Calculations with r2SCAN in VASP were used to find the pressure that brought the lattice parameter a of Cu2NF (P-4m2) to 2.8963 Å, within 0.0080 Å. Only the settings 0, 5, 10 and 15 GPa were available for runs.

Run 1 was made at 5 GPa and gave 2.8360 Å.

So far the result was too low. It is known that pressure usually shortens the lattice parameters. On that basis 0 GPa was chosen next. It gave 2.8928 Å. The result lay within the tolerance, so the search stopped there.